The question is at which biaxial strain in the (100) plane the mean nearest-neighbour distance of W2Mo2Te5Se2S (Cm) reaches 2.638 Å, within 0.002 Å. I answered it with rVV10 calculations in the unnamed code. For this one, runs can be done at -2.4, -1.2, 0, +1.2 and +2.4 % and nowhere in between.

The first run, at 0 %, gives 2.623 Å. The value so far is too low. Since stretching a crystal usually moves its atoms apart, the next setting to try is +1.2 %, and that gives 2.631 Å. Fitting a straight line to the last two runs suggests +2.3 %. The closest setting on offer is +2.4 %, and the result is 2.639 Å. That meets the target within the tolerance, and the search ends here.